# Search over share of Ag replaced by Au for a target formation energy in Ca3Ag3Sb2P (P-6)

The question here is at which share of Ag replaced by Au the formation energy of Ca3Ag3Sb2P (P-6) reaches -0.744 eV/atom, within 0.003 eV/atom. We answer it with calculations using PET-OMat-S in UPET. Results can be looked up for the settings 0, 33.3, 66.7 and 100 %, but not for any intermediate setting.

We start at 33.3 %, which gives -0.722 eV/atom.
That is too high, and one run alone does not show which way to go, so a second run is made at 100 %. It gives -0.770 eV/atom.
The last two runs, joined by a straight line, point to about 64 %. The nearest available setting is 66.7 %. It gives -0.745 eV/atom.
The result lies within the tolerance, and no further runs are needed.